### Minimum direct gap across crystals of space group Fm-3m: looking for a match to the target

This entry follows a search among 8 crystals of space group Fm-3m for a minimum direct gap of 1.614 eV, to within 0.100 eV. Each candidate was calculated in turn with PBE+U in SIESTA.

The table lists the volume per atom of the candidates, as obtained in earlier calculations.

| candidate | volume per atom (Å³) |
|---|---|
| ZrZnF6 | 16.659 |
| K2TaVO6 | 12.119 |
| Cs2NaBiF6 | 19.788 |
| HfTiPb2O6 | 13.589 |
| K2TaNbO6 | 13.023 |
| BaTi2SnO6 | 12.939 |
| K2TaSbO6 | 13.167 |
| Ti2SnPbO6 | 12.675 |

Among crystals of space group Fm-3m, a larger volume per atom has mostly gone with a larger minimum direct gap in earlier results, and the search uses this. A first calculation for K2TaVO6 yields a minimum direct gap of 0.760 eV. The value falls short, which points to a crystal with a larger volume per atom. Next is K2TaSbO6 (13.167 Å³), giving 1.752 eV. A straight-line estimate through the last two results lands at a volume per atom of about 13.021 Å³. Since K2TaNbO6, at 13.023 Å³, is closest among the rest, it was run next and gave 1.670 eV. This crystal meets the target of 1.614 eV and is the one we wanted. The search took three runs.